## Adjustment of the volume per atom of Y2MgNiAg (Cmmm) by variation of biaxial strain in the (100) plane

The aim is to find the biaxial strain in the (100) plane at which the volume per atom of Y2MgNiAg (Cmmm) reaches 21.9 Å³, within 0.1 Å³. This is determined by calculations with PBEsol in VASP. Runs can be carried out at 0, +1.5, +3 and +4.5 % and at no other settings.

The first setting tested was 0 %, giving 21.5 Å³. Because stretching a crystal usually gives it more volume, a result that is too low indicates on which side the next setting lies. +3 % was therefore run, giving 22.2 Å³. From a straight line through the last two points, the target is expected at approximately +1.7 %, so the nearest available setting, +1.5 %, was used next, giving 21.9 Å³. With 21.9 Å³ at +1.5 %, the target is met, and the search ends after three runs.